## Selecting from crystals of two elements by minimum direct gap

Which of 9 crystals of two elements has a minimum direct gap of 6.542 eV, within 0.100 eV? The minimum direct gap is calculated for one candidate at a time with vdW-DF in SIESTA 5.4.2. The geometries were taken from a preceding relaxation with r2SCAN.

For all candidates, the mean atomic mass is known in advance, as given in the following table.

```
candidate        mean atomic mass (u)
TiO2 (rutile)                   26.62
Al2O3 (R-3c)                    20.39
Si2Ge (C2/m)                    42.93
Ta2O5 (Cmmm)                    63.13
Si7Ge (R3m)                     33.65
SiGe3 (C2/m)                    61.49
GeO2 (P4_12_12)                 34.88
SiGe4 (C2/m)                    63.72
Cu2O (Pn-3m)                    47.70
```

Earlier results for crystals of two elements show a tendency for the minimum direct gap to be smaller when the mean atomic mass is higher. This is used to guide the selection. We start with SiGe3, which gives 0.675 eV. The value falls short of the target, so we turn to a lower mean atomic mass and calculate Al2O3 (20.39 u), which yields 6.578 eV. With this result, the crystal sought has been found, after two runs in total.